# Finding the pressure that gives AlGa3P4 (Amm2) the mean nearest-neighbour distance we want

At what pressure does the mean nearest-neighbour distance of AlGa3P4 (Amm2) reach 2.335 Å, to within 0.002 Å? In this example we answer that question with PBEsol calculations in ABINIT. Only the following settings are available for the runs: 0, 1.5, 3, 4.5 and 6 GPa.

A first run at 0 GPa returns 2.360 Å. With the value currently too high, we can use the fact that pressure usually brings the atoms closer together. This points us to 1.5 GPa, which gives 2.347 Å.

If we draw a straight line through the last two results, it meets the target at roughly 2.9 GPa. We therefore run at 3 GPa, the closest available setting, and get 2.334 Å. That is close enough to the target of 2.335 Å, and we can stop.

The runs discussed above are collected in the table below, in the order in which they were carried out.

```json
[
  {"pressure (GPa)": 0, "mean nearest-neighbour distance (Å)": 2.360},
  {"pressure (GPa)": 1.5, "mean nearest-neighbour distance (Å)": 2.347},
  {"pressure (GPa)": 3, "mean nearest-neighbour distance (Å)": 2.334}
]
```